Adjusting the strain normal to the plane of AlBPN (P3m1) by varying the biaxial strain in the (0001) plane

We wish to determine the biaxial strain in the (0001) plane that brings the strain normal to the plane of AlBPN (P3m1) to -0.287 %, to within 0.060 %. The calculations are made in GPAW with PBE. In the present case, a calculation can be run at -2, -1, +1 and +2 % only.

Our starting point is +2 %, which gives -0.585 %.

The value so far is too low. We know that a crystal that is stretched in a plane usually gets thinner across it, so the next setting to try is +1 %. It gives -0.294 %. The result meets the target of -0.287 % within the tolerance, and no further runs are needed.